We look among 15 crystals of four elements for one with a formation energy of -0.413 eV/atom, to within 0.090 eV/atom. Each candidate is calculated separately with PBEsol in SIESTA 5.4.2.

From earlier calculations, the mean nearest-neighbour distance of each candidate is already known:

| candidate | structure | mean nearest-neighbour distance (Å) |
|---|---|---|
| SrRuSO2 | P4/mmm | 2.222 |
| ZnCdSiO4 | Pmc2_1 | 1.910 |
| AlNiCuAg | F-43m | 2.571 |
| Li3Fe3PdO8 | R-3m | 2.039 |
| Zr3HfW2N6 | P-3m1 | 2.231 |
| Rb3Ta3B2O12 | P-62m | 1.855 |
| Ge4Sn2Pb3C | Imm2 | 2.598 |
| In2Ag2TeS3 | C2 | 2.541 |
| Ba2TiNbS6 | P-3m1 | 2.622 |
| Cu2Ag3PdSn2 | R3m | 2.762 |
| InCuSnO4 | Pmc2_1 | 2.128 |
| VWCN | P2/m | 2.104 |
| Sr2SeSO6 | Pm | 1.846 |
| TiAlFeCo | F-43m | 2.489 |
| VW2MoC4 | Pmm2 | 2.163 |

We rely on a trend seen earlier for crystals of four elements: where the mean nearest-neighbour distance is larger, the formation energy is mostly higher as well. This helps decide which candidate comes next. The first candidate is InCuSnO4, and its formation energy comes out at -1.220 eV/atom. Since the value is too low, the next choice is TiAlFeCo, whose mean nearest-neighbour distance of 2.489 Å is larger. It yields -0.604 eV/atom. A straight line through the last two results suggests a mean nearest-neighbour distance near 2.601 Å. Ge4Sn2Pb3C, at 2.598 Å, is the nearest remaining candidate and yields 0.497 eV/atom. The last two results, joined by a straight line, indicate a mean nearest-neighbour distance of about 2.508 Å. The next candidate is therefore In2Ag2TeS3, whose mean nearest-neighbour distance of 2.541 Å is closest, and the calculation gives -0.373 eV/atom. This crystal meets the target of -0.413 eV/atom within the tolerance, so it is the one we were looking for, found after four runs.